Here, 15 indium vacancies in crystals that contain nitrogen are candidates. One of them should have a defect formation energy of 3.40 eV, within 0.30 eV. The candidates are calculated one by one with PBEsol, using Quantum ESPRESSO 7.5. For each candidate, outward shift of the neighbours has already been calculated. The results are given in the table.

| candidate | crystal structure | defect | mean outward shift of neighbours (Å) |
|---|---|---|---|
| Al3InN4 | P3m1 | In vacancy (site 2 of 2), cell of 47 atoms | 0.05 |
| In4AsN3 | P-43m | In vacancy, cell of 31 atoms | -0.76 |
| YScInN3 | Imm2 | In vacancy, cell of 29 atoms | 0.14 |
| InN | zinc blende | In vacancy, cell of 31 atoms | 0.24 |
| Al3Ga3In2N8 | Pm | In vacancy (site 1 of 2), cell of 31 atoms | 0.07 |
| AlGaInN3 | Imm2 | In vacancy, cell of 29 atoms | 0.09 |
| ScIn3N4 | P4/mmm | In vacancy (site 2 of 2), −3% biaxial strain in the (001) plane, cell of 31 atoms | 0.12 |
| AlIn2PN2 | Cm | In vacancy (site 3 of 4), cell of 35 atoms | -0.19 |
| InAlN2 | Cm | In vacancy, +1% biaxial strain in the (10-10) plane, cell of 31 atoms | 0.06 |
| Hf3InN4 | Pm-3m | In vacancy, cell of 31 atoms | 0.04 |
| Ga2InN3 | P3m1 | In vacancy (site 2 of 2), cell of 35 atoms | 0.05 |
| La3InN | Pm-3m | In vacancy, cell of 39 atoms | 0.07 |
| AlIn3N4 | P3m1 | In vacancy (site 2 of 3), cell of 31 atoms | 0.18 |
| YScIn2N4 | Pmmm | In vacancy, cell of 31 atoms | 0.15 |
| Al2In2PN3 | Pm | In vacancy (next to 2 N and 2 P), −2.4% biaxial strain in the (001) plane, cell of 31 atoms | -0.29 |

It has been found for indium vacancies in crystals that contain nitrogen that, where the outward shift of the neighbours is larger, the defect formation energy is mostly higher as well. This guides the search.

1. The search begins with the In vacancy in YScInN3. It gives 4.91 eV.
2. The value is too high. The next candidate, the In vacancy in Hf3InN4, has a smaller outward shift of the neighbours (0.04 Å). For it, -3.36 eV is obtained.
3. A linear estimate points to an outward shift of the neighbours of about 0.12 Å. Among the remaining crystals, the In vacancy in ScIn3N4 is closest (0.12 Å). For it, 3.65 eV is found.

This crystal is accordingly the one looked for, and no further crystals are examined.